## Selection of crystals that contain indium by density

Among 11 crystals that contain indium, a crystal with a density of 9.60 g/cm³ within 0.10 g/cm³ is sought. The density is obtained for one candidate after another from PET-OMat-S calculations in UPET 0.3.1. Known values of the mean atomic mass for the candidates are as follows.

| candidate | mean atomic mass (u) |
|---|---|
| Al2In3P4N (R3m) | 53.6 |
| Mn3Zn2In (P4/mmm) | 68.4 |
| InSbAsP (Pmm2) | 85.6 |
| NaInSe2 (R-3m) | 73.9 |
| InAg3 (I4/mmm) | 109.6 |
| In2Cu3PdSn2 (Pm) | 95.5 |
| GaIn5SbAs4P (Pm) | 91.4 |
| GaIn3N4 (R-3m) | 58.8 |
| VInAsN (P3m1) | 63.7 |
| Sc2InN3 (I-4m2) | 41.1 |
| LiInTe2 (R3m) | 94.2 |

Among crystals that contain indium, a higher mean atomic mass has in earlier results mostly gone with a higher density. The choice of candidates is guided accordingly. For GaIn5SbAs4P, the first candidate, the calculated density is 5.20 g/cm³. Since the result falls short of the target, the next candidate should have a higher mean atomic mass. This is InAg3 (109.6 u), which gives 9.56 g/cm³. This is the crystal that was sought, and the search ends.